At which biaxial strain in the (0001) plane does the minimum direct gap of Al2GaInO6 (R3) come to 3.59 eV, within 0.01 eV? Calculations with LDA in Quantum ESPRESSO are used to answer this. Calculations are available only at the following settings: -3.6, -2.4, -1.2 and 0 %.

The first run, at -1.2 %, gives 3.44 eV.

That falls short of the target, but one point alone does not indicate which way to go. A second run at -2.4 % gives 3.53 eV.

A straight line through the last two runs reaches the target at about -3.2 %. The nearest available setting is -3.6 %, which gives 3.59 eV.

That is close enough to 3.59 eV, and no further runs are made. In total three runs were needed.

The table below lists every run described above, in the order in which it was carried out.

\begin{tabular}{lr}
\hline
strain (\%) & minimum direct gap (eV) \\
\hline
-1.2 & 3.44 \\
-2.4 & 3.53 \\
-3.6 & 3.59 \\
\hline
\end{tabular}